# Selection of a crystal by formation energy among crystals of four elements

The task is to find which of 13 crystals of four elements has a formation energy of -2.932 eV/atom, within 0.100 eV/atom. The formation energy is calculated for one candidate at a time with r2SCAN in VASP.

Values of mean nearest-neighbour distance for each candidate, from earlier calculations, are listed below.

| candidate | mean nearest-neighbour distance (Å) |
|---|---|
| LaYSc2O6 (P4/mmm) | 2.17 |
| AlGaAu2Se4 (I-4) | 2.46 |
| Zn6Te4SeS (C222) | 2.52 |
| Ca2NbAlO6 (Fm-3m) | 2.05 |
| Ni2Cu3Au4Sn3 (P3m1) | 2.59 |
| Al2GaInO6 (R3) | 1.92 |
| AgPt2IrMo4 (Pmm2) | 2.74 |
| In4SbP2N (P-4m2) | 2.48 |
| La2AlFeO6 (C2/m) | 2.01 |
| ZnCdIN (R3m) | 2.46 |
| SrLaCuO4 (Cmmm) | 2.11 |
| NbMo3C2N2 (P3m1) | 2.17 |
| BaSrZrO4 (Cmcm) | 2.21 |

For crystals of four elements, earlier results indicate that a larger mean nearest-neighbour distance mostly goes with a higher formation energy. The next candidate is chosen on this basis.

1. The first candidate is Ni2Cu3Au4Sn3. Its formation energy comes out as 0.053 eV/atom.
2. Above target. Next is SrLaCuO4, with a smaller mean nearest-neighbour distance (2.11 Å). Result: -2.523 eV/atom.
3. The result exceeds the target. The next candidate has a smaller mean nearest-neighbour distance: Ca2NbAlO6 (2.05 Å), which gives -3.293 eV/atom.

The search terminates here, after three runs, with no crystal found. The current results, read against the search rule, indicate a mean nearest-neighbour distance between 2.05 Å and 2.11 Å for the wanted crystal. No remaining candidate has a mean nearest-neighbour distance within these limits. The closest computed value was -3.293 eV/atom, for Ca2NbAlO6.